The aim is to find which of 13 crystals that contain chlorine has a band gap of 2.1 eV, within 0.2 eV. The band gap is calculated for one candidate at a time with rSCAN in Quantum ESPRESSO 7.5. The calculations used crystal structures relaxed with r2SCAN. The mean atomic mass of each candidate is already known and is listed below.

```
candidate	structure	mean atomic mass (u)
Cs2AgAuCl6	I4/mmm	78.3
KNaCl2	Cmcm	33.2
Cs3P2Br7Cl2	Cm	77.9
Cs3P2Cl9	P-3m1	55.7
RbClO3	R3m	33.8
Rb12IBr10Cl	C2/m	82.8
NaAgCl2	P3m1	50.4
YCl3	P6_3/m	48.8
KSrCl3	P4/mbm	46.6
CsK2NaCl4	Amm2	47.0
NaLiCl2	P4/mmm	25.2
Y3CCl5	P-62m	50.7
BaClF	P4/nmm	63.9
```

For crystals that contain chlorine, earlier results indicate that the band gap is mostly smaller when the mean atomic mass is higher. This rule guided the next choice.

1. The first calculation is for Cs3P2Cl9 and gives 2.4 eV.
2. Since the value is too high, the next candidate should have a higher mean atomic mass. Cs3P2Br7Cl2 (77.9 u) is chosen and gives 2.0 eV.

Since the result agrees with 2.1 eV, this crystal is the one that was looked for.